Which biaxial strain in the (001) plane gives LaAu (Cmcm) a strain normal to the plane of -1.008 %? The tolerance is 0.100 %. Runs with PBEsol in the unnamed plane-wave code settle this. The permitted settings are -1, -0.5, +0.5 and +1 %. Runs at other settings are not possible.

Run one is at +0.5 %. It gives -0.612 %. The value so far is too high. It is known that a crystal that is stretched in a plane usually gets thinner across it. The next setting is chosen on the side this points to. That setting is +1 %. It gives -1.223 %. The results for +0.5 % and +1 % straddle -1.008 %. The two settings are neighbours, so no setting lies between them. Neither result is close enough. The closest setting is +1 %, with a value of -1.223 %. The target would be reached at about +0.82 % on a straight line.